**Screening of crystals of space group P3m1 for a wanted density**

The search concerns 14 crystals of space group P3m1, of which one with a density of 3.7 g/cm³ (within 0.2 g/cm³) is wanted. Each density is calculated separately with PBE+D3(BJ) in Quantum ESPRESSO 7.5. Values of the mean atomic mass are known for all candidates and are summarised below.

```
candidate   mean atomic mass (u)
GeSnCO                      54.8
In4SeS3                     79.3
In2Te3                     122.5
Ag4I3Cl                    106.0
AlGaSeS                     51.9
Al2B4PN5                    16.5
Al2B4SbN5                   24.1
B5Sb3N8                     33.2
SiPbP2                      74.3
BiSbTe2                    146.5
Al2B4AsN5                   20.2
Bi2TeSe                    156.1
Ba2SeO                      92.4
Sn4Te3SeS4                  88.7
```

The choice is guided by earlier results for crystals of space group P3m1, in which those with a higher mean atomic mass mostly have a higher density. For Ag4I3Cl, taken first, the density is found to be 6.0 g/cm³. Too high a value is obtained, so the search moves to a lower mean atomic mass. For B5Sb3N8, with 33.2 u, the result is 4.7 g/cm³. As the value is too high, Al2B4PN5 is calculated next, its mean atomic mass being lower at 16.5 u. The result is 2.7 g/cm³. With a straight line through the last two results, the target is placed at a mean atomic mass of about 24.9 u. Of the candidates left, Al2B4SbN5 is nearest, at 24.1 u, and the result is 3.5 g/cm³. The target value of 3.7 g/cm³ is reached with this crystal, after four runs in total.